Searching among crystals of two elements for a target mean nearest-neighbour distance

The question is which of 8 crystals of two elements reaches a mean nearest-neighbour distance of 2.6576 Å, to within 0.0200 Å. Each candidate is calculated in turn using r2SCAN+D3(BJ) in VASP.

The mean atomic mass is already known for each candidate and is listed in the table below.

\begin{tabular}{lr}
\hline
candidate & mean atomic mass (u) \\
\hline
BiCl (C2/m) & 122.2 \\
SO2 (P4\_12\_12) & 21.4 \\
Cd3As2 (P4\_2/nmc) & 97.4 \\
TiCl3 (R-3) & 38.6 \\
WAs2 (I4/mmm) & 111.2 \\
TeI (Aea2) & 127.2 \\
PtP2 (CdI2 type) & 85.7 \\
GaSe (C2/m) & 74.3 \\
\hline
\end{tabular}

For crystals of two elements, earlier results show that a higher mean atomic mass mostly goes with a larger mean nearest-neighbour distance, and the choice of candidates followed this trend. We start with PtP2, which gives a mean nearest-neighbour distance of 2.4253 Å. Too low, so a crystal with a higher mean atomic mass is tried: WAs2, at 111.2 u, which gives 2.6516 Å. The search stopped here, since this crystal gives the required value within the tolerance.